Adjustment of share of Si replaced by Ge to meet a lattice parameter b specification for Co2PdPtSi4 (Pm)

This memo reports a search for the share of Si replaced by Ge at which Co2PdPtSi4 (Pm) has a lattice parameter b of 3.4696 Å, to within 0.0050 Å. All runs use MACE-MPA-0 in MACE. Runs are available only at 0, 25, 50, 75 and 100 %.

Run 1 was made at 25 % and gave 3.4530 Å. Since the value is too low and the direction is not yet known, a second run was made at 50 %. It gives 3.4708 Å. Since this is within tolerance, the search ends after two runs.